At which share of Zr replaced by Si does the density of La4Zr3O12 (R-3) reach 6.462 g/cm³, within 0.010 g/cm³? Calculations with r2SCAN in VASP are used to answer this. Calculations are available at 0, 33.3, 66.7 and 100 % and at no other settings.

We begin at 100 %, where the calculation yields 6.697 g/cm³.

Too high a value from the first run, made at the end of the available range, leaves only one direction open. The next run therefore uses 33.3 % and gives 6.596 g/cm³.

Still short of the target after a step in the correct direction, the search continues at 0 %, which gives 6.463 g/cm³.

This lies within the tolerance of the target, and the search ends after three runs.